CoMo15 (Pm-3m): finding the strain along [111] under uniaxial stress that gives the wanted volume per atom

Using PBEsol in VASP, I searched for the strain along [111] under uniaxial stress at which CoMo15 (Pm-3m) has a volume per atom of 15.117 Å³, to within 0.006 Å³. The available runs cover -0.75, 0, +0.75 and +1.5 % and nothing in between.

The run at -0.75 % comes out at 15.040 Å³. At this point the value was too low, and it is known that stretching a crystal usually gives it more volume. Following that, I tried 0 %, which gave 15.079 Å³. The linear estimate from the last two points is +0.73 %. I take +0.75 % as the nearest available setting. It gives 15.119 Å³. This lies close enough to the target of 15.117 Å³, and I stopped after three runs.